Which of the crystals of three elements has the wanted effective hole mass

Here I look among 15 crystals of three elements for one with an effective hole mass of 0.4 mₑ within 0.1 mₑ, calculating each candidate in turn with PBE in GPAW 26.7.0. The table below shows the minimum direct gap for every candidate, taken from earlier calculations.

```
candidate	minimum direct gap (eV)
Ge5Se2S3 (Imm2)	0.81
Mg3Te2Se (P-6m2)	1.03
HfSi7C8 (Pm)	1.81
B3BiO6 (C2)	4.27
Ga3BAs4 (P-43m)	0.57
TiC2O6 (C222)	2.77
Ta3SbO10 (Pmm2)	1.66
AlIn2P3 (P3m1)	1.07
B6PN5 (Cm)	2.08
Sc2Si2O7 (C2/m)	4.49
Ge5SnN8 (F-43m)	1.44
Al2InAs3 (P3m1)	0.65
Al3Sb2As (P-4m2)	0.76
NbAlC2 (P6_3mc)	1.18
K3SbS4 (Cmc2_1)	2.15
```

I choose using a trend from earlier results for crystals of three elements: where the minimum direct gap is larger, the effective hole mass is mostly larger as well. First I calculate TiC2O6: 2.2 mₑ. The result is above the target. Next I try Ga3BAs4, whose minimum direct gap is smaller (0.57 eV), and obtain 0.1 mₑ. Linear estimate: a minimum direct gap of about 0.88 eV. Among the remaining crystals Ge5Se2S3 is closest, with 0.81 eV, and I find 0.1 mₑ. To bring the value up I need a larger minimum direct gap, so I calculate NbAlC2 (1.18 eV) and find 0.7 mₑ. A straight line through the last two results puts the target at a minimum direct gap of about 0.99 eV. Of the crystals left, Mg3Te2Se comes nearest (1.03 eV), and it gives 0.4 mₑ. This crystal meets the requirement, and the search ends.